We have been determining, by calculation with PET-OMat-S+D3(BJ) in UPET 0.3.1, which strain along [11-20] under uniaxial stress gives GaAlP2 (P3m1) a mean nearest-neighbour distance of 2.343 Å to within 0.001 Å. The calculations could only be carried out at -3, -2, -1 and 0 %, so the answer has to be read from these settings.

The first run, at 0 %, gave 2.357 Å. The value obtained so far was too high, and since stretching a crystal usually moves its atoms apart, the search moved to -1 %, which gave 2.350 Å.

Drawing a straight line through the two most recent results puts the target near -2.0 %. We therefore chose -2 %, which is as close as the settings allow, and found 2.343 Å. The result matches the target of 2.343 Å within the tolerance, and with three runs made the search was finished.